## Selecting from crystals that contain hafnium by maximum zone-centre phonon frequency without LO shift

Which of 10 crystals that contain hafnium has a maximum zone-centre phonon frequency without LO shift of 277.96 cm⁻¹, within 20.00 cm⁻¹? The maximum zone-centre phonon frequency without LO shift is calculated for one candidate at a time with PET-OMAD-S in UPET 0.3.1.

For each candidate, the mean nearest-neighbour distance has already been calculated. These values are as follows.

```
candidate            mean nearest-neighbour distance (Å)
Ba2Hf2P3Cl3 (P-6m2)                                2.720
Zr2HfTaN4 (P3m1)                                   2.222
HfSnO4 (Cmmm)                                      2.072
HfNb3Si4 (Pmmn)                                    2.596
HfAlNi2 (Heusler)                                  2.609
HfWO5 (Pmc2_1)                                     1.845
Hf2W3N5 (R-3m)                                     2.175
Hf3CN2 (P6_322)                                    2.270
HfNbN2 (P-6m2)                                     2.211
HfCu4S4 (I-42m)                                    2.295
```

The selection is guided by a trend seen in earlier results for crystals that contain hafnium: those with a larger mean nearest-neighbour distance tend to have a lower maximum zone-centre phonon frequency without LO shift.

Calculation begins with Hf2W3N5, which gives 567.49 cm⁻¹.

Being too high, the last result points to a larger mean nearest-neighbour distance. HfAlNi2, with 2.609 Å, is calculated next and gives 282.76 cm⁻¹.

This is the crystal that was sought, and the search ends here.